The target is a band gap of 6.09 eV ± 0.05 eV for SiO2 (rutile). The required isotropic strain is found from LDA runs in the unnamed plane-wave code. Calculations are available only at -3, -2.4, -1.8, -1.2, -0.6 and 0 %.

The run at 0 % returns 5.81 eV.
The first run, at an extreme setting, gave a value too low, so only settings on one side remain. -0.6 % is next and gives 6.12 eV.
This meets the target of 6.09 eV within tolerance, ending the search after two runs.